Which of 16 crystals of four elements has a volume per atom of 9.762 Å³, within 0.700 Å³? We answer this by calculating candidates one by one with revTPSS in VASP 6.6.1.

We already know the mean atomic mass of every candidate, as the table below shows.

| candidate | structure | mean atomic mass (u) |
|---|---|---|
| MgCdSeS | P3m1 | 62 |
| KScHf2O6 | Amm2 | 54 |
| Al2Ga3BN6 | Cm | 30 |
| Co2Ni6Si3Ge | P3m1 | 52 |
| Rb2CdSe2O6 | R-3m | 49 |
| MgGaInSe4 | R3m | 75 |
| SnPbSeS | P3m1 | 109 |
| AlGaSbN | P-6m2 | 58 |
| Y2AlGa3N6 | Cm | 42 |
| Na2TaNbO6 | Fm-3m | 42 |
| CdPbTeSe | R3m | 132 |
| Sr2ZrTiO6 | P4/mmm | 41 |
| Ti4P2IBr | P-6m2 | 58 |
| TiV2WO8 | Pm | 38 |
| LaScB2S6 | R-3 | 40 |
| Al2GaBN4 | I-42m | 24 |

For crystals of four elements, a higher mean atomic mass mostly goes with a larger volume per atom, as earlier results show. We use this to choose among the candidates.

The first candidate is TiV2WO8, and its volume per atom comes out as 10.588 Å³.

This is too high, so we turn to a crystal with a lower mean atomic mass: Al2Ga3BN6, with 30 u. It gives 10.206 Å³.

This is the crystal that was sought, so the search ends here.